Setting the band gap of Zr3HfS8 (C222) by means of the share of S replaced by Se

This section determines the share of S replaced by Se at which Zr3HfS8 (C222) has a band gap of 0.994 eV, to within 0.020 eV, using GFN1-xTB calculations in tblite 0.8.0. I could run the calculations only at the following settings: 0, 25, 50, 87.5 and 100 %.

My first calculation was made at 25 % and gave 0.738 eV. The value was too low. Since one run alone does not indicate the direction, a second run followed at 50 %, giving 0.713 eV. That step took the value away from the target. The next run was at 0 %, on the opposite side, and gave 0.984 eV. The result meets the target of 0.994 eV within the tolerance, which ended the search after three runs.

I list the runs here in the order in which they were performed.

```
share replaced (%)	band gap (eV)
25	0.738
50	0.713
0	0.984
```